### Search over biaxial strain in the (001) plane for a specified density of TiSi (Pnma)

The task is to find the biaxial strain in the (001) plane at which the density of TiSi (Pnma) reaches 4.22 g/cm³, to within 0.01 g/cm³. Calculations with r2SCAN in VASP are used to answer it. The settings that can be calculated are 0, +0.75, +1.5 and +2.25 %. Values in between cannot be run.

The first run, at 0 %, gives 4.27 g/cm³. With the current result too high, the search moves to +1.5 %, because stretching a crystal usually lowers its density. The new value is 4.18 g/cm³. A straight line through the last two runs reaches the target at about +0.83 %. The nearest available setting is +0.75 %, which gives 4.22 g/cm³. The value falls within tolerance, which concludes the search after three runs.

A complete record of the runs, in order of execution, is given in the table below.

```
strain (%)	density (g/cm³)
0	4.27
1.5	4.18
0.75	4.22
```